Target: a mean nearest-neighbour distance of 2.016 Å within 0.010 Å. Candidates: 12 crystals of space group R3m that contain oxygen. Calculations: SevenNet-0, SevenNet, one at a time.

The mean atomic mass of each candidate is already known:

```
candidate    mean atomic mass (u)
GaInGeO4                    45.88
PrYO2F2                     49.97
In2Cd3O6                    60.26
Zn3Cu2O5                    40.32
HfZnO2F2                    52.31
LiMg2Co3O8                  25.74
GaInCdO4                    51.56
Mg2Zn3Cd2O7                 41.54
LiHg5O3F5                   82.35
K2TaNbO6                    44.80
FeAsO3                      35.75
Zn3AlGaO6                   35.35
```

In earlier results for crystals of space group R3m that contain oxygen, the mean nearest-neighbour distance is mostly larger where the mean atomic mass is higher. This is used to select among the candidates.

The first candidate is In2Cd3O6. Its mean nearest-neighbour distance: 2.194 Å. Too high. Next candidate, lower in mean atomic mass: Mg2Zn3Cd2O7 (41.54 u), with 2.022 Å. The target is 2.016 Å, and this crystal meets it. Total: two runs.